The task: find the pressure at which MgAlInO4 (R3m) has a lattice parameter c of 25.17 Å, give or take 0.01 Å. Each trial is a PBEsol calculation run in VASP 6.6.1. For this exercise, a calculation can be done at 0, 1.5, 3, 4.5 and 6 GPa, but not in between or beyond these values.

The first run, at 6 GPa, gives 24.89 Å. The value so far is too low. Since pressure usually shortens the lattice parameters, the next setting should be 4.5 GPa. It gives 24.95 Å.

The last two runs define a straight line that meets the target at around -1.0 GPa. At 0 GPa, the closest setting, we get 25.17 Å. That meets the target: at 0 GPa, the value is 25.17 Å, which is close enough to 25.17 Å. The search took three runs.

For reference, here are all the runs from this exercise, in the order they were carried out.

```
pressure (GPa)  c (Å)
6               24.89
4.5             24.95
0               25.17
```